Calculations with PBEsol in VASP are used to find the pressure at which the lattice parameter b of AlGaInN3 (Cmc2_1) equals 16.79 Å within 0.01 Å. Runs are restricted to 0, 2.5, 5 and 10 GPa, and the search is confined to these settings.

At 2.5 GPa, the first calculation gives 16.99 Å.

It is known that pressure usually shortens the lattice parameters. Because the current value is too high, the next run used 5 GPa and obtained 16.92 Å.

The last two runs, joined by a straight line, point to about 9.6 GPa. At 10 GPa, the nearest available setting, the result is 16.79 Å.

Since the result is within the tolerance, the search ends.